The task is to find the pressure at which the volume per atom of MnCrSe2 (P-3m1) reaches 18.624 Å³, within 0.100 Å³. MACE-MPA-0 calculations in MACE provide the answer. The setup permits calculations at 0, 2.5, 5 and 10 GPa and at no other settings.

We start at 0 GPa and obtain 19.310 Å³. The current result is too high, and pressure lowers the volume per atom. The search therefore tries 2.5 GPa next and obtains 18.595 Å³.

The result lies within the tolerance, which ends the search after two runs. Interpolating between the runs, exactly 18.624 Å³ would occur at about 2.40 GPa.